Search over shear strain between [001] and [110] for ScInN2 (P4/mmm): the band gap should come to 0.581 eV within 0.010 eV. Calculations: LDA, CP2K. The available settings are 0, +1.8, +3.6 and +5.4 %, and no runs can be made at other values.

Starting at 0 %, the result is 0.602 eV. The first run used a setting at one end of the available range, and its value came out too high. Only settings on one side remain, so the next run uses +3.6 %. It gives 0.501 eV. The target lies between the results at 0 % and +3.6 %, so the next run is at +1.8 %: 0.574 eV. That is near enough to 0.581 eV, so the search ends after three runs. Between the runs, an interpolation puts exactly 0.581 eV at about +1.35 %.

The runs described so far, in the order they were made:

\begin{tabular}{lr}
\hline
strain (\%) & band gap (eV) \\
\hline
0 & 0.602 \\
3.6 & 0.501 \\
1.8 & 0.574 \\
\hline
\end{tabular}